**The band gap of crystals that contain potassium: a search for a given value**

This search aimed to find, among 12 crystals that contain potassium, one whose band gap came within 0.1 eV of 0.8 eV. Each candidate was calculated in turn with PBE using Quantum ESPRESSO. Before the search, the formation energy of every candidate was available from earlier work, and these values were tabulated as follows.

```
candidate         structure  formation energy (eV/atom)
K2BiSbO6                 R3                      -1.370
KFe2As2              I4/mmm                      -0.266
KHf2BiO6             P4/mmm                      -2.566
K4P3                   Cmcm                      -0.404
KSn2Br5              I4/mcm                      -1.130
K2ReI6                Fm-3m                      -0.756
KTiH3      cubic perovskite                      -0.068
KTi2BiO6               Amm2                      -2.415
KTaSO2                 P4mm                      -2.100
K2SnPbI6             P4/mmm                      -0.994
KNaBi2O6                 R3                      -1.148
KYZr2O6                Amm2                      -3.133
```

For crystals that contain potassium, a higher formation energy had mostly coincided with a smaller band gap in earlier results, so candidates were selected with this in mind. First, KNaBi2O6 was calculated, with a result of 1.1 eV. This was too high, so a crystal with a higher formation energy was tried next: K2ReI6, with a formation energy of -0.756 eV/atom. It gave 0.8 eV. This crystal therefore matched the target of 0.8 eV, and the search was complete after two runs.